## Searching crystals of two elements for a chosen density

Among 14 crystals of two elements, one with a density of 16.8 g/cm³ is sought. The tolerance is 0.5 g/cm³. Calculations run one by one with VASP and PBEsol. Already known for all candidates is the mean atomic mass. It appears in the table.

```
candidate  structure  mean atomic mass (u)
In6Te7        P2_1/m                   122
CsCl       CsCl type                    84
GeSe2         rutile                    77
NiPt7           P2/m                   178
Al3In           Cmmm                    49
RuO2            Pa-3                    44
MgO2            Pa-3                    19
Co2Sn3         P-4c2                    95
InBi            P2/m                   162
NbSn          P6_3mc                   106
FeCo3          P-3m1                    58
TiPt            Pmma                   121
Sc5Ge3      P6_3/mcm                    55
K2Hg7          P-3m1                   165
```

Earlier results for crystals of two elements show a trend. Those with a higher mean atomic mass mostly have a higher density. This guides the choice of candidate.

The search starts with In6Te7. The result is 6.7 g/cm³.

A result that is too low calls for a higher mean atomic mass. The candidate K2Hg7 has 165 u. It yields 9.8 g/cm³.

This is below the target. The next candidate should have a higher mean atomic mass. The choice is NiPt7 (178 u), which gives 20.3 g/cm³.

The search ends without a match. The results so far and the rule that guided the search place the wanted mean atomic mass between 165 u and 178 u. No untried candidate has a mean atomic mass in that range. The closest result was that of NiPt7, at 20.3 g/cm³.